We want to find the biaxial strain in the (001) plane at which AlP (zinc blende) has a volume per atom of 19.77 Å³, give or take 0.05 Å³. The runs use PBEsol in Quantum ESPRESSO. The set of settings that can be run is fixed to -4.5, -3, -1.5 and 0 %.

At 0 %, the first calculation comes out at 20.43 Å³. We know that stretching a crystal usually gives it more volume. With the current value too high, the workflow steps to −1.5 % and obtains 20.12 Å³.

From the last two runs, a linear estimate lands at about −3.2 %. The closest setting we have is −3 %. There the value is 19.80 Å³. Since the value is within the tolerance, the workflow stops at this point.